**Solving for the pressure at which Ag2I3 (R-3c) reaches a target density of states near the Fermi level**

The question is at which pressure the density of states near the Fermi level of Ag2I3 (R-3c) reaches 1.013 states/eV per atom. A tolerance of 0.009 states/eV per atom is allowed. Calculations with r2SCAN in VASP 6.6.1 answer it. Only the following settings can be computed: 0, 1.5, 3 and 4.5 GPa.

At 0 GPa, the first run yields 1.077 states/eV per atom. An extreme setting was tried first. The value there is too high. Only one direction is left open. Setting 1.5 GPa is run next. It yields 1.008 states/eV per atom. The result is close enough to 1.013 states/eV per atom. No further run is needed. For exactly 1.013 states/eV per atom, interpolation gives a setting of about 1.39 GPa.